Using the unnamed code with r2SCAN, we search for the biaxial strain in the (0001) plane at which the mean nearest-neighbour distance of GaP (wurtzite) equals 2.3734 Å within 0.0010 Å. Calculations are possible at -1.5, -0.75, 0, +0.75 and +1.5 %, but not at any setting in between.

We start at 0 %, which gives 2.3580 Å. The value so far is too low. Since stretching a crystal usually moves its atoms apart, the next setting should be +0.75 %, which gives 2.3702 Å.

That moved the value the right way, though not far enough. Going further, to +1.5 %, gives 2.3732 Å. This is within the tolerance, so the search stops here.